Search over biaxial strain in the (100) plane for a target mean nearest-neighbour distance in ZrTiPb2O6 (Pmm2)

The aim is to find the biaxial strain in the (100) plane for which ZrTiPb2O6 (Pmm2) has a mean nearest-neighbour distance of 2.0580 Å, with a tolerance of 0.0005 Å. Each run is a calculation with PBE in VASP. Results can be looked up for the settings -2.25, -1.5, -0.75 and 0 %, but not for any intermediate setting.

The search begins with a run at 0 %. The result is 2.0497 Å. The first run was made at an extreme setting, and the result was below the target. Only one side of the range is left to try. With −0.75 % the value is 2.0532 Å. A straight line through the two latest points meets the target at roughly −1.78 %, so the next run is at the nearest available setting, −1.5 %. It yields 2.0565 Å. The value moved toward the target, though not far enough. A run further on, at −2.25 %, gives 2.0592 Å. The search ends without a match. Between −2.25 % and −1.5 % the result crosses 2.0580 Å, yet both miss the tolerance. −2.25 % comes closest, giving 2.0592 Å. By linear interpolation, the target would be reached near −1.92 %.